## Pressure required for a target lattice parameter a in Rb2S (antifluorite)

This search finds the pressure for which Rb2S (antifluorite) reaches a lattice parameter a of 7.5543 Å, with a tolerance of 0.0200 Å. Runs use PBEsol in Quantum ESPRESSO. The answer must come from runs at 0, 1, 2 and 3 GPa, since these are the only settings that can be computed.

The search begins at 2 GPa, with a result of 7.4393 Å. The value is too low. Since pressure usually shortens the lattice parameters, the next run uses 1 GPa, which gives 7.5433 Å. With this result inside the tolerance, the search ends. It took two runs.